This section identifies which of 15 crystals that contain titanium reaches a Young's modulus of 221 GPa to within 10 GPa. Each candidate is calculated in turn with PET-MAD-S 1.6 in UPET. For each candidate, the formation energy from earlier calculations is given below.

```
candidate  structure  formation energy (eV/atom)
TiNbMo2      Heusler                      −0.092
TiTaRu2       P4/mmm                      −0.619
HfTiC2          Pmmn                      −1.063
ZrTiNb2N4       C2/m                      −1.573
HfTi2CN2        Immm                      −1.697
TiInRu2       P4/mmm                      −0.454
TiNbAl4         Amm2                      −0.445
TiNbCN          P3m1                      −0.914
TiNb4C2N3       R-3m                      −1.056
HfTiGe2         Amm2                      −0.447
HfTiAl4        F-43m                      −0.439
TiTa2Si2      P4/mbm                      −0.718
TiSi            Cmmm                      −0.540
Ti2NbCN2      I4/mmm                      −1.512
TiNb3WC5         R3m                      −0.600
```

Among crystals that contain titanium, a higher formation energy mostly goes with a lower Young's modulus, according to earlier results. The search uses this trend.

For TiTa2Si2, the first candidate, the Young's modulus comes out as 306 GPa. This is above the target, so a crystal with a higher formation energy is next: HfTiAl4, with −0.439 eV/atom. It gives 223 GPa. The search ends with HfTiAl4, whose result of 223 GPa agrees with 221 GPa within the tolerance.